# Tuning the volume per atom of Si3SnO8 (Fmm2) by pressure

The aim is to find the pressure at which Si3SnO8 (Fmm2) has a volume per atom of 20.170 Å³, within 0.040 Å³. Method: rigid-ion Morse in LAMMPS. The search is limited to 0, 1, 2, 3 and 4 GPa, as runs at other settings are not possible.

The search starts at 0 GPa, with a result of 20.350 Å³.

1 GPa comes next, because pressure lowers the volume per atom and the value so far is too high. It gives 20.150 Å³.

Close enough to the target. Search finished after two runs.